So for Sr2HfTiO6 (I4/m), we're looking for the biaxial strain in the (001) plane where the volume per atom comes out at 12.66 Å³, within 0.01 Å³. The runs are SevenNet-l3i5+D3(BJ), done in SevenNet. The choices are -1.5, -1, -0.5 and 0 %. Those are the only settings we can run.

First run: 0 %. Result: 12.83 Å³. The last value was too high. We know stretching a crystal usually gives it more volume. That tells us the side to search. -1 % is next, and it gives 12.66 Å³. That is inside the tolerance. We end the search after two runs.